### Which of the crystals that contain phosphorus has the wanted band gap

The band gap of 12 crystals that contain phosphorus is not yet known. One with 0.63 eV, within 0.07 eV, is wanted. They are calculated one at a time with r2SCAN+D3(BJ) in VASP 6.6.1. The crystal structures used here were relaxed beforehand with PBE.

For all candidates the mean atomic mass is known in advance.

```
candidate    structure  mean atomic mass (u)
Al3As2P          I-4m2                    44
AlGa3InP5         Imm2                    51
AlGa3As2P2        Fmm2                    56
Ga3InSb2P2          Pm                    79
GaInSbP           P3m1                    84
Al7InP4N4           Cm                    30
K4SbP2            Cmcm                    49
In2AsP             R3m                    84
In4AsP3     I2_12_12_1                    78
Al4GaP5            I-4                    33
In3As2P           Imm2                    88
In6SbAs4P           Cm                    95
```

In crystals that contain phosphorus, mean atomic mass and band gap mostly move in opposite directions, according to earlier results. So a higher mean atomic mass points to a smaller band gap. This guides the choice.

The first candidate is GaInSbP. Its band gap comes out at 0.00 eV.

The value is too low. So the next pick is AlGa3As2P2, whose mean atomic mass is lower, at 56 u. It gives 1.59 eV.

A straight line through the last two results reaches the target at a mean atomic mass near 73 u. The closest candidate still left is In4AsP3 (78 u), which gives 0.61 eV.

This crystal matches the target. The search ends after three runs.